For TiNbGe4 (F222), I searched for the pressure that gives a mean nearest-neighbour distance of 2.64 Å within 0.01 Å, using PBE in CP2K 2026.2. Only 0, 5, 10 and 20 GPa can be run, and nothing in between.

First run, at 0 GPa: 2.66 Å. Current result: too high. Pressure usually brings the atoms closer together, so the correction points one way, and 10 GPa is the next run. It gives 2.61 Å. A straight line through the last two runs hits the target at about 4.0 GPa. The nearest available setting is 5 GPa, which gives 2.64 Å. The target was 2.64 Å, and this result is within the tolerance, which ends the search.

The full list of runs, in order of execution:

```
pressure (GPa)  mean nearest-neighbour distance (Å)
0                                              2.66
10                                             2.61
5                                              2.64
```